Looking through crystals that contain fluorine for a set shear modulus

The task is to find, among 11 crystals that contain fluorine, one with a shear modulus of 33.04 GPa, give or take 0.60 GPa. Each candidate is calculated in turn with LDA in VASP.

For each candidate, the formation energy comes from earlier calculations. They are listed below.

| candidate | structure | formation energy (eV/atom) |
|---|---|---|
| BaLiTeF | P4/nmm | -2.4671 |
| NaTlF4 | R-3m | -2.3702 |
| NaInF4 | R-3m | -2.8156 |
| Sr2CaF6 | P-3m1 | -4.2063 |
| NaAsF4 | R-3m | -2.4195 |
| NaPF4 | R-3m | -2.2665 |
| Cs2NaScF6 | Fm-3m | -3.5599 |
| CaClF | P4/nmm | -3.4834 |
| Ba2ScGaO4F2 | I4/mmm | -3.3749 |
| NaSbF4 | R-3m | -2.6336 |
| NaBiF4 | R-3m | -2.7137 |

Past calculations on crystals that contain fluorine point to a trend. A higher formation energy mostly comes with a lower shear modulus. This guides the choice of candidates.

Starting with NaSbF4, we get 28.06 GPa.

The result falls short. We turn to a crystal with a lower formation energy: NaInF4, at -2.8156 eV/atom. Its result is 33.21 GPa.

It lies within the tolerance, so this is the crystal that was sought. The search took two runs.